The task is to tune the share of Sc replaced by Y for Sc2O3 (Pnma) until its lattice parameter b is 3.04 Å, give or take 0.01 Å. Each run is a PBEsol calculation in the unnamed code. The setting is limited to a fixed set. It can take 0, 25, 50, 87.5 and 100 %, and nothing in between.

We start at 25 %. The result is 3.10 Å. This is too high. One run does not show which way to go. So a second run is made at 50 %. It gives 3.15 Å. That step went the wrong way. A run on the other side, at 0 %, gives 3.04 Å. Close enough. The search stops after three runs.